The question addressed by these r2SCAN calculations in the unnamed plane-wave code is at which share of Sc replaced by Y the lattice parameter a of CuScO2 (R-3m) equals 5.85 Å, within a tolerance of 0.04 Å. Only the settings 0, 33.3, 66.7 and 100 % were available for the runs.

Starting from 100 %, the first result is 6.12 Å. The opening run sat at one end of the available settings, and the value it produced was too high. The remaining candidates all lie on one side, so 33.3 % comes next. Its result is 5.75 Å. A straight line through the last two runs reaches the target at about 51 %. The nearest available setting is 66.7 %, which gives 5.93 Å. Both neighbouring settings, 33.3 % and 66.7 %, miss the tolerance, although the target of 5.85 Å lies between their results. The search therefore reports 66.7 % as the closest, with 5.93 Å. Interpolating linearly between the two results gives an estimate of about 52 %.